# Determination of the pressure at which Al3GaIn2N6 (P3m1) attains a prescribed lattice parameter a

The following question is considered: at which pressure is a lattice parameter a of 3.224 Å obtained for Al3GaIn2N6 (P3m1), within 0.003 Å? It is answered by calculations with PET-MAD-S 1.6 in UPET 0.3.1. The settings open to calculation are restricted to 0, 2.5, 5 and 10 GPa.

At 0 GPa, the first run yields 3.254 Å. The value obtained so far is too high. Since pressure usually shortens the lattice parameters, the next run is made at 2.5 GPa, which gives 3.238 Å. If the last two runs are joined by a straight line, the target is reached at about 4.7 GPa. The nearest setting that can be used is 5 GPa, where the value is 3.224 Å. Since this falls within the tolerance, the search is complete, three runs having been made.